We have 13 crystals of three elements and want one with a maximum zone-centre phonon frequency without LO shift of 315.73 cm⁻¹, give or take 10.00 cm⁻¹. The maximum zone-centre phonon frequency without LO shift is calculated with PET-MAD-S 1.6, using UPET, for one crystal at a time. For each candidate, the volume per atom is known from previous calculations. We list these values first.

```json
[
  {"candidate": "CdHgS2 (R3m)", "volume per atom (Å³)": 25.8},
  {"candidate": "ZnPbSe2 (P6_3mc)", "volume per atom (Å³)": 30.2},
  {"candidate": "ZnCdSe2 (R3m)", "volume per atom (Å³)": 25.7},
  {"candidate": "Cu12Sn3Sb (Fmm2)", "volume per atom (Å³)": 14.1},
  {"candidate": "Hf2Si3Ge5 (I-4m2)", "volume per atom (Å³)": 24.2},
  {"candidate": "Ga2SeS2 (Imm2)", "volume per atom (Å³)": 22.9},
  {"candidate": "Sr2AsBr (R-3m)", "volume per atom (Å³)": 33.0},
  {"candidate": "Zr6CN5 (P-3m1)", "volume per atom (Å³)": 12.3},
  {"candidate": "Nb3Al2W3 (Pmm2)", "volume per atom (Å³)": 16.3},
  {"candidate": "HfTiC2 (P4/mmm)", "volume per atom (Å³)": 11.4},
  {"candidate": "Zr3TiN2 (Amm2)", "volume per atom (Å³)": 15.2},
  {"candidate": "AlAuSn2 (P-3m1)", "volume per atom (Å³)": 23.1},
  {"candidate": "PbZrO3 (P4mm)", "volume per atom (Å³)": 14.6}
]
```

Earlier results for crystals of three elements suggest a trend: a larger volume per atom usually comes with a lower maximum zone-centre phonon frequency without LO shift. The choice of candidates follows this trend.

The search starts at ZnCdSe2, and the maximum zone-centre phonon frequency without LO shift we obtain is 208.65 cm⁻¹.

Since we are below the target, we move to a smaller volume per atom. The candidate is AlAuSn2 (23.1 Å³), and it gives 285.94 cm⁻¹.

A straight line through the last two results puts the target at a volume per atom of about 22.1 Å³. Of the candidates left, Ga2SeS2 comes nearest, with 22.9 Å³, and it gives 332.19 cm⁻¹.

After three runs, the search ends without a match. The results so far, together with the rule that guided the search, place the wanted crystal at a volume per atom between 22.9 Å³ and 23.1 Å³, but none of the untried candidates falls in that range. The closest result was that of Ga2SeS2, at 332.19 cm⁻¹.